Calculations with MACE-MPA-0 in MACE 0.3.16 are used to find the strain along [001] under uniaxial stress at which the uniaxial stress of Si3Ge (Cm) comes to −1.470 GPa, to within 0.200 GPa. Calculations are available only at -2, -1, +1 and +2 %.

Starting at −1 %, the calculation gives −0.922 GPa.
Because more stretching needs more tensile stress, a value that is too high points to −2 % as the next setting. This run gives −1.834 GPa.
The target of −1.470 GPa lies between the results for −2 % and −1 %, which are neighbouring settings, but neither result is within the tolerance. The closer of the two is −2 %, with −1.834 GPa. Linear interpolation between the two results reaches the target at about −1.6 %.